The task: find, among 11 crystals that contain yttrium, a crystal whose band gap is 1.85 eV, within 0.08 eV. Each candidate gets its own PBEsol calculation in VASP.

We already know the mean nearest-neighbour distance of each candidate from previous calculations. The values are as follows.

```
candidate    structure  mean nearest-neighbour distance (Å)
YAgSO             P3m1                                 2.21
YAgSO             Pmm2                                 2.29
YScGa2O6        P2_1/c                                 1.91
YAl3Ga3InN8         Pm                                 1.94
YSc3B2N6            Cm                                 1.69
Y3AlInN5            Cm                                 2.15
YNbC2             R-3m                                 2.30
Y3SnC            Pm-3m                                 2.62
Y5AlAs6          P-6m2                                 2.76
NaY3TeSeS3         P-6                                 2.62
YSc2N3            C2/m                                 2.27
```

For crystals that contain yttrium, earlier results link a larger mean nearest-neighbour distance to a smaller band gap in most cases. We let this steer the search.

First we calculate Y3SnC, which gives a band gap of 0.00 eV. That is too low, so we turn to a crystal with a smaller mean nearest-neighbour distance: YAl3Ga3InN8, with 1.94 Å. It gives 1.89 eV. With this crystal the search is complete after two runs, since it is the one we are looking for.